For TiNiSi2 (P4/mmm), the Fermi velocity depends on the biaxial strain in the (001) plane. Using LDA (VWN) in FLEUR, we search for the biaxial strain in the (001) plane that gives 4.373 ×10⁵ m/s, within 0.005 ×10⁵ m/s. All structures had been relaxed with PBEsol before these calculations were made. Consider only -2, -1, 0, +1 and +2 %, since runs at any other setting are not possible here.

The run at 0 % returns 4.310 ×10⁵ m/s. This is too low. One run does not show which direction raises the value, so a second run is made at +2 %. It gives 4.370 ×10⁵ m/s. The value is accepted. In total, two runs were made.